Looking for the strain along [001] under uniaxial stress that gives AgTe2Se (I4/mmm) a Fermi velocity of 7.222 ×10⁵ m/s (within 0.030 ×10⁵ m/s). Using WC in FLEUR MaX-R8.1. Before these runs, all structures were relaxed with r2SCAN. Settings are limited to -4.5, -3, -1.5 and 0 %. Other values cannot be run.

At -1.5 % the value is 7.447 ×10⁵ m/s. Over the target. A second setting is needed, -3 %. Result is 7.235 ×10⁵ m/s. The result is within the tolerance. The search is finished after two runs.